### Finding the thickness of a film with (11-20) faces that gives GaInAs2 (R3m) a chosen ionisation energy

The question now is at which thickness of a film with (11-20) faces the ionisation energy of GaInAs2 (R3m) reaches 4.954 eV, to within 0.007 eV. I answer it with PBE calculations in the unnamed code. Runs are possible at 4.2, 6.3, 8.4 and 10.6 Å, and at no other settings.

To start, I take 4.2 Å and get 5.187 eV. My first run used a setting at one end of the range, and the value came out too high. That leaves settings on one side only, so I try 8.4 Å next, which gives 4.950 eV. This is close enough to the target of 4.954 eV, and the search ends after two runs.